**Finding a crystal with a target ionisation energy among films with (100) faces**

Here the search runs over crystals, not settings: 11 films with (100) faces, each calculated in turn with PBEsol in SIESTA, until one has an ionisation energy of 4.23 eV within 0.20 eV. Here is the mean nearest-neighbour distance of each candidate, as found in earlier calculations.

<table>
<tr><th>candidate</th><th>crystal structure</th><th>film</th><th>mean nearest-neighbour distance (Å)</th></tr>
<tr><td>SiO2(100)</td><td>rutile</td><td>6.4 Å</td><td>1.7375</td></tr>
<tr><td>MgZnF4(100)</td><td>P-42_1m</td><td>9.5 Å</td><td>1.9803</td></tr>
<tr><td>TiSiO4(100)</td><td>Cmmm</td><td>6.3 Å</td><td>1.7594</td></tr>
<tr><td>Zr2Hf3O10(100)</td><td>–</td><td>9 Å, Zr at the surface</td><td>2.0599</td></tr>
<tr><td>Pb5Te2Se3(100)</td><td>C2/m</td><td>12.7 Å</td><td>2.9359</td></tr>
<tr><td>CuAsS(100)</td><td>Pnma</td><td>11.3 Å</td><td>2.2598</td></tr>
<tr><td>SnO2(100)</td><td>Pbcn</td><td>7.2 Å</td><td>2.0358</td></tr>
<tr><td>VBS4(100)</td><td>I-4</td><td>10.1 Å</td><td>1.9611</td></tr>
<tr><td>Ba2ZrS4(100)</td><td>I4/mmm</td><td>4.9 Å</td><td>2.6335</td></tr>
<tr><td>SnPbSe2(100)</td><td>P4/nmm</td><td>6.5 Å</td><td>2.7468</td></tr>
<tr><td>HfO2(100)</td><td>–</td><td>9 Å, Hf at the surface</td><td>2.0495</td></tr>
</table>

We can use a trend from earlier results: in films with (100) faces, a larger mean nearest-neighbour distance usually comes with a lower ionisation energy.

The calculation for TiSiO4(100), the first candidate, gives 7.85 eV.

To come down, we choose Ba2ZrS4(100), whose mean nearest-neighbour distance is larger, at 2.6335 Å. Its result is 4.64 eV.

Draw a straight line through the last two results: it reaches the target at a mean nearest-neighbour distance of about 2.7451 Å. Among those left, SnPbSe2(100) with 2.7468 Å is nearest. Its result is 4.42 eV.

So this is the crystal we wanted, found after three runs.